# Maximum zone-centre phonon frequency without LO shift of Si3Ge (R3m) versus biaxial strain in the (0001) plane: search for a target value

For Si3Ge (R3m), the biaxial strain in the (0001) plane giving a maximum zone-centre phonon frequency without LO shift of 496.0 cm⁻¹ (within 2.0 cm⁻¹) is determined by PBE calculations in GPAW. Only the settings -3, -1.5, 0, +1.5 and +3 % are accessible to the calculations.

Starting at 0 %, the result is 481.8 cm⁻¹.

The result falls short of the target, but one run cannot show the direction. A second run, at +3 %, yields 464.4 cm⁻¹.

By linear estimate from the last two runs, the target lies at about -2.4 %. The run at -3 %, the nearest setting available, gives 511.5 cm⁻¹.

A straight line through the two latest results meets the target near -1.0 %, so -1.5 % is run next. It gives 497.2 cm⁻¹.

With the target of 496.0 cm⁻¹ met within tolerance, no further run is needed. The search took four runs.